Finding the share of Li replaced by Na at which LiH (rock salt) reaches a target lattice parameter a

At what share of Li replaced by Na does LiH (rock salt) reach a lattice parameter a of 4.5018 Å, within 0.0400 Å? Calculations with PBE in Quantum ESPRESSO can answer that, as follows. The set of settings is fixed at 0, 25, 50, 75 and 100 %, and runs outside that set are not possible.

I started at 0 %, which gives 4.0082 Å. The first run used a setting at one end of the range, and its value came out too low. That leaves only the settings on one side, so the next run uses 25 %. It gives 4.2831 Å.

Fitting a straight line to the last two runs gives roughly 45 %. Taking the nearest available setting, 50 %, the result is 4.5000 Å. That falls within the tolerance around the target, which ends the search.

Here are all the runs described above, in the order they were made:

| share replaced (%) | a (Å) |
|---|---|
| 0 | 4.0082 |
| 25 | 4.2831 |
| 50 | 4.5000 |